**Finding the pressure that gives Si2GeO6 (C222) the wanted band gap**

Question: which pressure brings the band gap of Si2GeO6 (C222) to 5.42 eV, within 0.01 eV? We use r2SCAN calculations in GPAW 26.7.0 to find out. The crystal structures were relaxed beforehand with another method, PBE. Only the settings 0, 2, 4, 6 and 8 GPa can be used for the runs.

The first run is at 0 GPa. It gives 5.19 eV. Our first run took an end setting. The value came out too low. So we can only move in one direction. We try 4 GPa and get 5.36 eV. We draw a straight line through the last two results. It meets the target at about 5.4 GPa. We run at 6 GPa, the closest setting we have, and get 5.42 eV. This lies within the tolerance. The search took three runs.